Determination of the strain along [110] under uniaxial stress at which Ta5Ge3 (I4/mcm) attains a given density

The question to be answered is at which strain along [110] under uniaxial stress the density of Ta5Ge3 (I4/mcm) reaches 13.83 g/cm³, within 0.01 g/cm³. It is answered by calculations with PET-OMat-S in UPET 0.3.1. Only a limited set of settings is available for the calculations, namely -1, -0.5, 0, +0.5 and +1 %.

At 0 %, the calculation yields 13.87 g/cm³. The next setting is fixed by the observation that stretching a crystal usually lowers its density. As the present value is too high, the run is made at +1 %. It gives 13.80 g/cm³.

A straight-line estimate from the last two runs gives approximately +0.57 %. The nearest possible setting, +0.5 %, is taken, and a value of 13.83 g/cm³ results. The required value, 13.83 g/cm³, is reproduced within the tolerance, and the search is concluded.